The task was to identify which of 10 crystals that contain nitrogen has an elastic constant C33 of 490 GPa within 3 GPa. The elastic constant C33 was computed successively for individual candidates with PET-OMat-S+D3(BJ) in UPET. The volume per atom of each candidate, known from earlier calculations, is listed in the following table.

```
candidate	structure	volume per atom (Å³)
B2PN	P-6m2	12.9
Sc2AlGaN4	P4/mmm	10.2
Y2ScInN4	R3m	13.1
Al3Ga4InN8	R-3m	9.5
YScInN3	P3m1	12.7
Sc3In2N5	R-3m	11.8
Zr3Si3N8	R3	11.7
ScN	P6_3/mmc	13.3
AlGa3In2N6	P31m	12.6
GaAlN2	P3m1	11.0
```

For crystals that contain nitrogen, earlier results indicate that the elastic constant C33 is mostly lower where the volume per atom is larger. The search made use of this relation. The search started with Zr3Si3N8, whose elastic constant C33 comes out as 343 GPa. To raise the result, we selected a crystal with a smaller volume per atom: Sc2AlGaN4, at 10.2 Å³. Its calculation yields 364 GPa. The value lies below the target. The next candidate, Al3Ga4InN8, has a smaller volume per atom of 9.5 Å³ and gives 489 GPa. The result lies within the tolerance, and this crystal is therefore the one sought.